The question is at which thickness of a film with (001) faces the mean nearest-neighbour distance of Ti2N (rutile) reaches 1.97 Å, within 0.01 Å. We answer it with r2SCAN calculations in the unnamed code. Only the settings 4.6, 6.1, 7.6 and 9.1 Å can be used here, so any value in between has to be judged from these runs.

We start at 7.6 Å. This gives 2.00 Å. That is too high, and a single run does not tell us which way to move. A second run at 4.6 Å gives 1.95 Å. Since the results at 4.6 Å and 7.6 Å bracket the target, we try 6.1 Å, which lies between them. The result is 1.97 Å. That result is close enough to the target, and the search ends.